Which biaxial strain in the (001) plane brings the minimum direct gap of KNbO3 (cubic perovskite) to 2.03 eV, within 0.01 eV? The answer is sought with PBE in VASP. Calculations are available only at the following settings: 0, +1, +2 and +3 %.

Starting at 0 %, the run gives 2.17 eV. Starting at an extreme setting gave a value above the target. The remaining candidates therefore all lie on one side, and +1 % is tried next. The result is 2.13 eV. A straight line through the last two runs reaches the target at about +3.5 %. The nearest available setting is +3 %, which gives 2.03 eV. With this value inside the tolerance, no further runs are needed.

Each run mentioned so far appears in the table below, listed in the order of calculation.

| strain (%) | minimum direct gap (eV) |
|---|---|
| 0 | 2.17 |
| 1 | 2.13 |
| 3 | 2.03 |